The task is to determine the strain along [100] under uniaxial stress that brings the minimum direct gap of CuBiS2 (Pnma) to 0.60 eV ± 0.01 eV, by calculations with PBE in VASP. Only the settings -3, -1.5, 0, +1.5 and +3 % can be computed.

Starting at 0 %, the calculation returns 0.65 eV. This is too high, and one run does not show which direction to take. A second run at −1.5 % gives 0.71 eV.

A straight line through the last two runs reaches the target at about +1.3 %. The nearest available setting is +1.5 %, which gives 0.60 eV. The search ends here, after three runs. The result is within the tolerance.